We look for a crystal among 8 crystals of space group Pnnm whose transverse speed of sound is 3.0 km/s, to within 0.1 km/s. Candidates are calculated one by one with PET-MAD-S 1.6 in UPET.

We already have the volume per atom of every candidate from earlier calculations. These values are:

```
candidate,volume per atom (Å³)
VMoN2,9.391
RuBi2,24.020
RuP2,14.642
FeS2,13.466
FeSe2,16.539
TiMoN2,9.939
OsAs2,17.228
Pd2Si,14.839
```

Earlier results for crystals of space group Pnnm show that those with a larger volume per atom mostly have a lower transverse speed of sound. This guides the choice of the next candidate.

The first candidate is VMoN2, whose transverse speed of sound comes out at 5.0 km/s. The value is too high, which points to a larger volume per atom. The next choice, FeSe2 at 16.539 Å³, yields 3.6 km/s. The result lies above the target, so the search moves to a larger volume per atom. OsAs2, at 17.228 Å³, gives 3.5 km/s. Since the result exceeds the target, the next choice is RuBi2, whose volume per atom of 24.020 Å³ is larger. It yields 2.3 km/s. No candidate was found. Going by the results collected and the rule used to choose candidates, a crystal that meets the target would have a volume per atom between 17.228 Å³ and 24.020 Å³. None of the candidates still untried falls there. The best result, 3.5 km/s, belongs to OsAs2.